# Reaching a set density of states near the Fermi level in HfTiN (Cmmm) by adjusting the thickness of a film with (010) faces

At which thickness of a film with (010) faces does the density of states near the Fermi level of HfTiN (Cmmm) come to 0.75 states/eV per atom, within 0.01 states/eV per atom? Calculations with PBEsol in SIESTA answer this. Before these calculations, the crystal structures had been relaxed with PBE. No values are stored for settings other than 3.8, 7.5, 11.3 and 15.1 Å.

Starting at 11.3 Å gives a value of 0.83 states/eV per atom.

This is too high, and one run does not show which way to go, so a second run follows at 15.1 Å. It gives 0.75 states/eV per atom. That result is close enough to 0.75 states/eV per atom, and the search stops after two runs.